Finding the biaxial strain in the (010) plane that gives Mg2Zn3O5 (Imm2) a target volume per atom

At which biaxial strain in the (010) plane does the volume per atom of Mg2Zn3O5 (Imm2) reach 12.167 Å³, within 0.030 Å³? We answer this with PBEsol calculations in VASP. We can only run the calculation at the following settings: 0, +1.2, +2.4 and +3.6 %.

We begin with 0 %, which gives 11.857 Å³.

So far the result is too low. We know that stretching a crystal usually gives it more volume, and this tells us which side to move to. The next setting is +2.4 %, and it gives 12.181 Å³.

Since this lies within the tolerance, we stop here.